For Ta4CN (P312), the biaxial strain in the (11-20) plane that gives an in-plane stress of 7.284 GPa, within 0.800 GPa, is sought here with PBEsol in VASP. The accessible settings are limited to -1.6, -0.8, +0.8 and +1.6 %, and no intermediate values can be run.

The first run, at +0.8 %, gives 3.857 GPa.

At this stage the value is too low. Given that more stretching needs more tensile stress, +1.6 % is the setting to try next, and it gives 7.598 GPa. The search is complete, since this value is within the tolerance.